Matching the lattice parameter c of CaSc2NbO6 (R32) to a target through the pressure

Question: which pressure gives CaSc2NbO6 (R32) a lattice parameter c of 13.27 Å, to within 0.03 Å? Runs with VASP at the PBE level settle it. The possible settings are 0, 3, 6 and 9 GPa, and no others.

A first calculation at 0 GPa yields 13.82 Å. 3 GPa is run next, because the value is too high and pressure usually shortens the lattice parameters. It gives 13.61 Å. A linear estimate from the last two runs puts the target at about 7.9 GPa, so we run the closest setting, 9 GPa, and get 13.25 Å. This lies close enough to the target of 13.27 Å, and the search is complete after three runs.

In order of execution, the runs were as follows.

```
pressure (GPa),c (Å)
0,13.82
3,13.61
9,13.25
```